### Target maximum zone-centre phonon frequency without LO shift among crystals that contain cadmium

We search 9 crystals that contain cadmium for a maximum zone-centre phonon frequency without LO shift of 691 cm⁻¹ within 20 cm⁻¹. The maximum zone-centre phonon frequency without LO shift of each candidate is calculated separately with SevenNet-l3i5 in SevenNet. We list the mean nearest-neighbour distance of the candidates in the table below. The values are taken from earlier calculations.

| candidate | mean nearest-neighbour distance (Å) |
|---|---|
| CdHgTeSe (Pmm2) | 2.758 |
| CdSnP2 (P-4m2) | 2.570 |
| Zn3Cd2Te3Se2 (Cm) | 2.598 |
| CdNi2Si (P6_3/mmc) | 2.419 |
| AlCdSbSe (R3m) | 2.586 |
| MgCd2Se2S (I-4m2) | 2.591 |
| La2CdSiO6 (R-3) | 1.992 |
| ZnCdW2O8 (P2) | 1.933 |
| Mg2ZnCdO4 (P4mm) | 2.108 |

We rely on a trend found in earlier results for crystals that contain cadmium. A larger mean nearest-neighbour distance there mostly comes with a lower maximum zone-centre phonon frequency without LO shift. This trend informs which candidate to try.

The first candidate is CdNi2Si, with a maximum zone-centre phonon frequency without LO shift of 365 cm⁻¹. This result is too low, so the next candidate should have a smaller mean nearest-neighbour distance. It is La2CdSiO6, with a mean nearest-neighbour distance of 1.992 Å, and gives 696 cm⁻¹. This crystal is the one that was sought. Its value matches the target of 691 cm⁻¹ within the tolerance.